We next determine the share of K replaced by Na that gives KAu2 (P6_3/mmc) a lattice parameter c of 9.7546 Å, within 0.0300 Å, through a series of PBE calculations in GPAW 26.7.0. Runs are available at 0, 25, 50, 75 and 100 % and at no other settings.

A first run at 50 % returns 9.5919 Å. The value lies below the target. With only one point we cannot tell the direction, so we tried 25 % next and obtained 9.7356 Å. That result lies within the tolerance, and no further runs were needed. The search took two runs in total.